The minimum direct gap of 12 crystals that contain molybdenum is to be calculated with r2SCAN+D3(BJ) in VASP, one candidate at a time, until one meets 0.958 eV within 0.100 eV.

The candidates and their mean nearest-neighbour distances, known from earlier calculations, are listed below.

| candidate | structure | mean nearest-neighbour distance (Å) |
|---|---|---|
| MoF6 | Pnma | 1.836 |
| MoH3F3 | R3m | 1.790 |
| MoS2 | R3m | 2.400 |
| W3MoTeS7 | Cm | 2.424 |
| WMo3Se2S6 | Imm2 | 2.420 |
| WMo3Se4S4 | P3m1 | 2.456 |
| WMoSe4 | C2/m | 2.526 |
| WMo3Se4S4 | R3m | 2.443 |
| WMo3S8 | Pmm2 | 2.400 |
| Mo2SeS3 | P2_1/m | 2.419 |
| WMo3Te2S6 | Imm2 | 2.452 |
| WMoTeS3 | Pm | 2.448 |

The choice of candidates was guided by earlier results for crystals that contain molybdenum, in which a larger mean nearest-neighbour distance mostly came with a smaller minimum direct gap. Starting with WMoTeS3, the calculated minimum direct gap is 1.660 eV. Since the result lies above the target, we turn to a crystal with a larger mean nearest-neighbour distance, namely WMo3Se4S4 (P3m1) (2.456 Å), which yields 1.004 eV. Since this result lies within the tolerance, the crystal is the one sought, and no further candidates were needed.